Target: a mean nearest-neighbour distance of 2.995 Å for BiTeCl (P6_3mc), within 0.001 Å. Parameter: biaxial strain in the (0001) plane. Method: PET-OMat-S+D3(BJ) in UPET. Calculations are available only at the following settings: 0, +1.5, +3 and +4.5 %.

The search starts at 0 %, with a result of 2.984 Å. The last value is too low. Because stretching a crystal usually moves its atoms apart, the search moves to +1.5 %. The result there is 2.995 Å. The result is within the tolerance, so no further runs are needed. Total: two runs.